## Selecting among crystals of space group Aem2 by formation energy

This part of the data set looks for a crystal among 8 crystals of space group Aem2 whose formation energy is -0.300 eV/atom, to within 0.007 eV/atom. Candidates are calculated one after the other with PBEsol in VASP.

Earlier calculations give the volume per atom of each candidate, and these values are listed in the following table.

| candidate | volume per atom (Å³) |
|---|---|
| Hg4Te2SeS | 30.7 |
| ZnHg2PbTe4 | 35.5 |
| Zn2GeSnAs4 | 23.8 |
| CdAg2SnTe2Se2 | 30.0 |
| InCuO | 16.7 |
| CuAgHgGeSe4 | 24.5 |
| GaCuTeS | 22.4 |
| Ag2SiPbS4 | 22.6 |

The choice of candidates followed a trend seen in earlier results for crystals of space group Aem2, where a larger volume per atom mostly comes with a higher formation energy.

The search begins with Zn2GeSnAs4, and the calculation gives -0.107 eV/atom. Since the value lies above the target, the search moves to a smaller volume per atom and takes InCuO (16.7 Å³), which yields -0.450 eV/atom. To bring the value up, the search turns to Ag2SiPbS4, which has a larger volume per atom of 22.6 Å³. Its result is -0.305 eV/atom. This crystal is the one that was looked for, and the search stopped here.